## Finding the pressure that gives FeCoNi (I4mm) a target Fermi velocity

The aim is to find the pressure that brings the Fermi velocity of FeCoNi (I4mm) to 2.619 ×10⁵ m/s, within 0.020 ×10⁵ m/s. Each run is a PBEsol calculation in FLEUR MaX-R8.1. Before these calculations, all structures were relaxed with PBE. For reference, the available settings are 0, 4, 8, 12 and 16 GPa, and no others.

The first run, at 0 GPa, gives 2.442 ×10⁵ m/s. Since the first run already used the outermost setting and fell short, only one side of the range is left to try. With 8 GPa, the value comes out at 2.528 ×10⁵ m/s. A linear estimate based on the two most recent runs points to about 16.5 GPa. Running at the nearest setting, 16 GPa, gives 2.680 ×10⁵ m/s. From the last two runs, a linear estimate gives roughly 12.8 GPa. The next run is at 12 GPa, the nearest available setting, with a result of 2.584 ×10⁵ m/s. No setting meets the target of 2.619 ×10⁵ m/s. The neighbouring settings 12 GPa and 16 GPa give results on either side of it, and both fall outside the tolerance. Of these, 12 GPa comes closest at 2.584 ×10⁵ m/s. Interpolating linearly, the target would be reached at about 13.5 GPa.

All runs described so far appear in the following table, in the order they were carried out.

```
pressure (GPa)  mean Fermi velocity (×10⁵ m/s)
0                                        2.442
8                                        2.528
16                                       2.680
12                                       2.584
```